# Screening of crystals that contain gallium for a target formation energy

Target: a formation energy of -0.375 eV/atom within 0.020 eV/atom, among 15 crystals that contain gallium. Each candidate was calculated individually with PET-MAD-S 1.6 using UPET 0.3.1.

The candidates and their mean nearest-neighbour distances, as obtained in earlier calculations, are as follows.

```
candidate    structure  mean nearest-neighbour distance (Å)
Ga2InSb2N        I-4m2                                2.413
AlGa4AsN6         P3m1                                1.939
GaIn2As3          P3m1                                2.546
GaCuSeS            P-4                                2.333
Ga3InN4             Pm                                1.964
AlGa3Sb2As2       Amm2                                2.529
GaIn3Cd2S8          C2                                2.398
Al3GaSbAs2P       Amm2                                2.448
GaIn2Sb2As        P3m1                                2.657
Ga2SbP             R3m                                2.438
Ga2BP3              Cc                                2.107
Al2GaSb2N           Cm                                2.179
Ga4SbAs3          Amm2                                2.480
Ga3In2Sb5          R3m                                2.700
Sc2GaInN4         P4mm                                2.153
```

The choice of candidates relied on earlier results for crystals that contain gallium, in which the formation energy is mostly higher where the mean nearest-neighbour distance is larger.

For AlGa4AsN6, the first candidate, the calculated formation energy is -0.504 eV/atom. This is below the target, so a crystal with a larger mean nearest-neighbour distance was chosen next: Ga2BP3, whose mean nearest-neighbour distance is 2.107 Å. It gives -0.397 eV/atom. Connecting the last two results by a straight line gives a mean nearest-neighbour distance of about 2.142 Å for the target. The next candidate, Sc2GaInN4 (2.153 Å), gives -1.098 eV/atom. Against the rule of thumb, Sc2GaInN4 lies further from the target. Other factors than the mean nearest-neighbour distance evidently matter. The search continues. Since the value falls short of the target, GaIn2Sb2As was taken next because of its larger mean nearest-neighbour distance of 2.657 Å. The result is -0.262 eV/atom. Linear estimate: a mean nearest-neighbour distance of about 2.589 Å. Nearest remaining candidate: GaIn2As3, with 2.546 Å. Result: -0.377 eV/atom. This crystal is the one sought, and the search ends after five runs.